**Which of the crystals of four elements has the wanted formation energy**

Calculations with optB88-vdW in SIESTA 5.4.2 are used, one candidate at a time, to find which of 12 crystals of four elements reaches a formation energy of -2.86 eV/atom, allowing 0.10 eV/atom.

The table below lists the mean nearest-neighbour distance for each candidate, taken from earlier calculations.

```
candidate    structure  mean nearest-neighbour distance (Å)
RbYCdN2           P222                                 2.49
In2CuAg3Au2       Pmm2                                 2.82
Ni2Pd4Ge2Sn         Pm                                 2.51
ReWTe2S2          P3m1                                 2.54
Zr6PC2N             R3                                 2.32
BaZnSO            Cmcm                                 2.31
Pt3IrSi3Ge          Pm                                 2.44
Mg4SiSnO8        F-43m                                 1.90
HfTiCN          P4/mmm                                 2.23
Li2PbAsN        P4/mmm                                 2.34
Si4Ge2PbC3         R3m                                 2.13
Ba2NbBiO6         I4/m                                 2.20
```

Earlier results for crystals of four elements show that those with a larger mean nearest-neighbour distance mostly have a higher formation energy, and this guides the choice of candidates.

The crystal RbYCdN2 comes first, and its formation energy turns out to be -0.56 eV/atom. Since the result lies above the target, the next candidate should have a smaller mean nearest-neighbour distance. The crystal Mg4SiSnO8, with 1.90 Å, gives -2.82 eV/atom. This meets the target of -2.86 eV/atom within the tolerance, so this crystal is the match, after two runs.